At which share of P replaced by Sb does the lattice parameter a of Ga5AsP4 (Cm) reach 6.7695 Å, within 0.0200 Å? Calculations with PET-MAD-S 1.6 in UPET 0.3.1 answer this. No setting other than 0, 12.5, 50, 87.5 and 100 % can be run.

First result: 7.0968 Å, at 50 %. That is too high, and one run does not show which way to go, so a second run follows at 87.5 %. It gives 7.3308 Å.

The step went astray. At 12.5 %, on the other side, the result is 6.8199 Å. A straight line through the last two runs reaches the target near 5 %. The nearest available setting, 0 %, gives 6.7268 Å. No available setting reaches 6.7695 Å within tolerance. It lies between the results for the neighbours 0 % and 12.5 %, of which 0 % is closer, with 6.7268 Å. A straight line between them gives about 6 %.